Among 14 films with (110) faces, one is sought whose surface energy lies within 0.070 J/m² of 1.966 J/m². The surface energy is obtained candidate by candidate from PBE calculations in GPAW 26.7.0.

The mean nearest-neighbour distance of each candidate is known from earlier calculations and is listed below.

| candidate | crystal structure | film | mean nearest-neighbour distance (Å) |
|---|---|---|---|
| CoN(110) | zinc blende | 4.5 Å | 1.77 |
| GaIr(110) | CsCl type | 4.3 Å | 2.66 |
| Ca(110) | fcc | 11.7 Å | 3.85 |
| InTl(110) | Imma | 5.6 Å | 3.29 |
| MnZn2Cu(110) | P4/mmm | 5.8 Å | 2.58 |
| AlGaCo2(110) | P4/mmm | 4.1 Å | 2.48 |
| NiSi2(110) | fluorite | 7.7 Å | 2.34 |
| LiInTe2(110) | I-42d | 9.2 Å | 2.75 |
| YRuBi(110) | half-Heusler | 4.7 Å | 2.60 |
| AlCo(110) | CsCl type | 10.1 Å | 2.45 |
| SrTe(110) | rock salt | 11.9 Å | 3.29 |
| TiNbSi4(110) | F222 | 8.4 Å | 2.51 |
| InAs(110) | zinc blende | 10.8 Å | 2.66 |
| CdHgS2(110) | Pmn2_1 | 14.6 Å | 2.52 |

The choice is guided by earlier results for films with (110) faces, in which a larger mean nearest-neighbour distance is mostly accompanied by a lower surface energy.

Starting with MnZn2Cu(110), one obtains 1.380 J/m².

The value lies below the target, so AlCo(110), whose mean nearest-neighbour distance of 2.45 Å is smaller, is calculated next, giving 2.146 J/m².

The straight line through the two most recent results meets the target at a mean nearest-neighbour distance of about 2.48 Å. Nearest of the rest is AlGaCo2(110), at 2.48 Å, with a result of 1.922 J/m².

The result falls within the tolerance of the target, so this is the crystal being sought.